I search for the biaxial strain in the (001) plane that gives Pd (fcc) a density of 12.07 g/cm³ (tolerance 0.01 g/cm³), calculating with PBEsol in the unnamed plane-wave code. I can only run the calculations at 0, +0.75, +1.5 and +2.25 %.

I start at +2.25 %, which gives 12.04 g/cm³. The value so far is too low. Since stretching a crystal usually lowers its density, I moved to +0.75 %, which gives 12.11 g/cm³. The linear estimate from the last two runs is about +1.61 %. Nearest setting available: +1.5 %. Result: 12.07 g/cm³. This is close enough to 12.07 g/cm³, and the search ends.

The table below gives every run in the order it was made.

| strain (%) | density (g/cm³) |
|---|---|
| 2.25 | 12.04 |
| 0.75 | 12.11 |
| 1.5 | 12.07 |